## Band gap as a selection criterion for crystals of space group Imm2 that contain oxygen

From a set of 14 crystals of space group Imm2 that contain oxygen, a crystal with a band gap of 2.64 eV is sought, with a tolerance of 0.10 eV. The band gap is computed for one candidate at a time using mBJ in VASP. The geometries were taken from an earlier relaxation carried out with PBEsol. The table below gives the known mean atomic mass of every candidate.

| candidate | mean atomic mass (u) |
|---|---|
| Mg2Zn3O5 | 32 |
| CsK3Ag4O4 | 62 |
| Cs3KAg4O4 | 78 |
| Mg2Zn2SiSnO8 | 32 |
| Sn2Pb4P2O13 | 64 |
| CaHfAl2O6 | 37 |
| Sn2Pb4Bi2O13 | 81 |
| Ta2AlRhO8 | 52 |
| LuScAl2O6 | 37 |
| Si2GeSnO8 | 31 |
| TiSnPb2O6 | 68 |
| ZrSi2GeO8 | 29 |
| ScAl2InO6 | 31 |
| YScAl2O6 | 28 |

The selection of candidates is guided by earlier results for crystals of space group Imm2 that contain oxygen, in which a higher mean atomic mass mostly goes with a smaller band gap. Starting with CaHfAl2O6, the result obtained is 5.73 eV. The value lies above the target. The search therefore moves to Sn2Pb4Bi2O13, whose mean atomic mass of 81 u is higher, and obtains 1.72 eV. On a linear estimate from the last two results, the target corresponds to a mean atomic mass of about 71 u. The candidate nearest to this is TiSnPb2O6, at 68 u, and the calculation gives 2.97 eV. As the result is too high, a candidate with a higher mean atomic mass is taken next. For Cs3KAg4O4 (78 u), the calculation gives 2.63 eV. This is the crystal that was sought, and the search concludes here.